## Search over strain along [0001] under uniaxial stress for the wanted volume per atom of NaTi2BiO6 (R3)

The question for NaTi2BiO6 (R3) is at which strain along [0001] under uniaxial stress its volume per atom reaches 11.75 Å³, within 0.01 Å³. We are answering it with PBEsol calculations in the unnamed code. We can carry out the calculations at -0.8, 0, +0.8 and +1.6 %, and at no other settings.

First up is the run at 0 %, which gives 11.62 Å³.

So far the result is too low. Since stretching a crystal usually gives it more volume, we moved to +0.8 % next, and that gave 11.68 Å³.

From the last two points, a straight line hits the target at roughly +1.73 %. The closest setting on offer is +1.6 %, with a result of 11.75 Å³.

At +1.6 % we get 11.75 Å³, close enough to 11.75 Å³, and the search ends after three runs.